ScInN2 (P3m1): solving for the strain along [1-100] under uniaxial stress at a wanted maximum zone-centre phonon frequency without LO shift

The aim is the strain along [1-100] under uniaxial stress at which ScInN2 (P3m1) has a maximum zone-centre phonon frequency without LO shift of 563.22 cm⁻¹ (tolerance 0.60 cm⁻¹). Runs were done with PBEsol in VASP. The setting can only take the values -2, -1, 0, +1 and +2 %.

First run, at +1 %: 556.81 cm⁻¹. That is too low, and one run does not show which direction helps, so I ran +2 % as well: 553.26 cm⁻¹.

Fitting a line through the last two results puts the target near −0.8 %. I ran the nearest setting, −1 %: 563.55 cm⁻¹. That is close enough to 563.22 cm⁻¹ to be within the tolerance, so no further runs are needed.